Which of 8 crystals with the half-Heusler structure has an effective hole mass of 0.654 mₑ, within 0.030 mₑ? The effective hole mass is calculated for one candidate at a time with PBEsol in Elk 10.4.9.

Earlier calculations give the following band gaps for the candidates.

```json
[
  {"candidate": "ZrPtGe", "band gap (eV)": 1.25},
  {"candidate": "TiRuTe", "band gap (eV)": 0.75},
  {"candidate": "LiMgAs", "band gap (eV)": 1.27},
  {"candidate": "HfCoBi", "band gap (eV)": 1.02},
  {"candidate": "TiFeTe", "band gap (eV)": 0.98},
  {"candidate": "TiNiSi", "band gap (eV)": 0.79},
  {"candidate": "TiCoBi", "band gap (eV)": 0.94},
  {"candidate": "ZrNiGe", "band gap (eV)": 0.72}
]
```

Candidates are selected according to a trend among crystals with the half-Heusler structure: earlier results show that a larger band gap mostly goes with a smaller effective hole mass.

TiNiSi is taken first and gives 1.139 mₑ. The value is too high. HfCoBi is calculated next, because its band gap of 1.02 eV is larger. The result is 0.395 mₑ. The last two results, joined by a straight line, point to a band gap near 0.94 eV. Among those left, TiCoBi at 0.94 eV is closest, and it gives 0.664 mₑ. This meets the target of 0.654 mₑ within the tolerance, so the crystal is the one looked for.